A mean nearest-neighbour distance of 2.681 Å, within 0.020 Å, is the target of this search among 11 crystals of space group P-6m2. For each candidate, the mean nearest-neighbour distance is obtained from a separate PBEsol calculation in VASP.

Known values of the mean atomic mass for the candidates are collected in the table below.

| candidate | mean atomic mass (u) |
|---|---|
| MnGa2PbO6 | 49.76 |
| MgBe7 | 10.92 |
| Zn3Pt3Sn2 | 127.35 |
| Au2SnBi | 180.41 |
| BaZnGeSb2 | 103.77 |
| CaCdAsCl | 65.72 |
| CaMgSi | 30.82 |
| Ga6CuIr | 84.26 |
| LaPtSb | 151.92 |
| Co2Ni2SiGe | 55.99 |
| Y2In3Cd3 | 107.44 |

Candidates are selected using a trend found in earlier results for crystals of space group P-6m2: those with a higher mean atomic mass mostly have a larger mean nearest-neighbour distance. A first calculation is made for LaPtSb, yielding 2.862 Å. A lower mean atomic mass is sought in the next candidate because the last result lies above the target. This leads to Zn3Pt3Sn2, with 127.35 u, which gives 2.684 Å. This is within the tolerance around the target of 2.681 Å, so this crystal is the one sought. The search is ended after two runs.